# Searching crystals of three elements for a given effective hole mass

Among 9 crystals of three elements, we look for one with an effective hole mass of 0.286 mₑ, within 0.020 mₑ, calculating each candidate separately with r2SCAN in VASP.

The table lists the minimum direct gap of each candidate, taken from earlier calculations.

```
candidate,structure,minimum direct gap (eV)
AlIn3N4,Cm,0.7
TaIrSn,half-Heusler,1.9
ZnMoN2,P6_3/mmc,1.7
Pb6SeS5,P-6m2,1.6
B2PN,P3m1,1.2
Mg3ZnSe4,R-3m,1.8
RbSnBr3,cubic perovskite,0.6
ScAl3N4,Pm,4.3
YSc2N3,C2/m,0.9
```

The choice here is guided by earlier results for crystals of three elements: a larger minimum direct gap mostly comes with a larger effective hole mass.

1. For YSc2N3, the first candidate, the calculated effective hole mass is 0.361 mₑ.
2. Too high. A smaller minimum direct gap should help, so AlIn3N4 (0.7 eV) comes next and yields 0.293 mₑ.

With this result, the search has found its crystal after two runs.